## Screening crystals of space group P-3m1 that contain oxygen for a crystal with a given band gap

Among 12 crystals of space group P-3m1 that contain oxygen, we look for a band gap of 4.138 eV, within 0.200 eV, by computing one candidate at a time with PBE0@PBE in GPAW. All calculations use structures that we first relax with PBE.

The candidates and their known mean atomic mass are as follows.

\begin{tabular}{lr}
\hline
candidate & mean atomic mass (u) \\
\hline
Rb2Al2Sb2O7 & 44.6 \\
Lu2Ge2O5 & 63.9 \\
Y2O3 & 45.2 \\
Ba2SrZr3O9 & 52.0 \\
Y2SeO2 & 57.8 \\
Bi2O3 & 93.2 \\
Rb2Al2Bi2O7 & 58.1 \\
Hf2GeO6 & 58.4 \\
La2SO2 & 68.4 \\
MgCd2O3 & 49.5 \\
SiGeO4 & 27.5 \\
Ta2Pb4O9 & 89.0 \\
\hline
\end{tabular}

The choice of candidates follows a trend seen in earlier results for crystals of space group P-3m1 that contain oxygen. In these, a higher mean atomic mass usually comes with a smaller band gap. The search begins with Bi2O3, which yields 2.715 eV. To bring the value up, we move to La2SO2, which has a lower mean atomic mass (68.4 u). Its result is 5.189 eV. This is too high, so we turn to a crystal with a higher mean atomic mass: Ta2Pb4O9, with a mean atomic mass of 89.0 u, gives 4.131 eV. This crystal fulfils the criterion, which concludes the search.